# Steering the band gap of MgO (rock salt) with the thickness of a film with (110) faces

This search looks for the thickness of a film with (110) faces that gives MgO (rock salt) a band gap of 2.758 eV, within 0.004 eV. Each run is a calculation with r2SCAN in the unnamed plane-wave code. The calculations could be run only at 6, 10.4, 14.9 and 19.3 Å.

A first run at 6 Å returns 2.604 eV.

The first result, from an end of the range, was too low. All remaining settings lie on one side of it. The next choice is 14.9 Å. That run returns 2.747 eV.

The last step went the right way, but not far enough. The next run goes further, to 19.3 Å, and gives 2.758 eV.

This result is close enough to the target of 2.758 eV. The search is over after three runs.